# Target band gap in crystals with the rock-salt structure

The task is to find, among 11 crystals with the rock-salt structure, one with a band gap of 7.104 eV, within 0.200 eV. Candidates are calculated one by one with PBE0@PBE in GPAW 26.7.0. The crystal structures were relaxed beforehand with PBE. Already known for all candidates is the mean atomic mass, listed here:

```
candidate,mean atomic mass (u)
SrTe,107.6
ZnO,40.7
TlI,165.6
KCl,37.3
TlCl,119.9
LiCl,21.2
PbS,119.6
CaO,28.0
AgCl,71.7
KF,29.0
NaCl,29.2
```

The choice is guided by earlier results. For crystals with the rock-salt structure, a higher mean atomic mass mostly means a smaller band gap.

LiCl is calculated first and gives 8.361 eV.

This is too high. The next candidate should have a higher mean atomic mass. KCl, at 37.3 u, gives 7.098 eV.

Its result lies within the tolerance of the target value, 7.104 eV. This crystal is the one sought.